Calculations with rigid-ion Morse in LAMMPS were used to find the strain along [001] under uniaxial stress at which ZnAl2O4 (spinel) attains a mean nearest-neighbour distance of 1.909 Å, within 0.001 Å. No settings other than 0, +0.8, +1.6 and +2.4 % can be used in the calculations.

The calculation at 0 %, the first of the series, gave 1.914 Å.

With the first run placed at the end of the range and its value found to be too high, the settings on one side were excluded. The calculation at +0.8 % followed and gave 1.912 Å.

The change was in the correct direction but insufficient. A run at +1.6 %, further along, gave 1.909 Å.

With this, the target was reached to within the tolerance after three runs in total.